### Step by step: screening crystals of space group Pm-3m that contain sulfur for their band gap

Our question: among 9 crystals of space group Pm-3m that contain sulfur, which one has a band gap of 2.883 eV, to within 0.080 eV? Each candidate is calculated separately with G0W0@PBE in VASP 6.6.1. Before these calculations, the crystal structures had been relaxed with a different method, PBEsol. The table below gives the mean atomic mass of each candidate, which we know beforehand.

| candidate | mean atomic mass (u) |
|---|---|
| Li8S3O | 13.97 |
| Li8SO3 | 11.30 |
| Pb4SeS3 | 125.49 |
| Sr4Te3S | 95.67 |
| Ca4TeS3 | 48.01 |
| Ba4TeS3 | 96.64 |
| Li8TeS3 | 23.28 |
| Sr4TeS3 | 71.78 |
| Li8Te3S | 39.20 |

Earlier results tell us something helpful about crystals of space group Pm-3m that contain sulfur: those with a higher mean atomic mass mostly have a smaller band gap. We let this guide the search.

We start with Li8SO3. The calculation gives 5.302 eV.

To bring the value down toward the target, we try Sr4Te3S, with a higher mean atomic mass of 95.67 u. The result is 2.844 eV.

We are now close enough to the target of 2.883 eV, and this crystal is the one we wanted.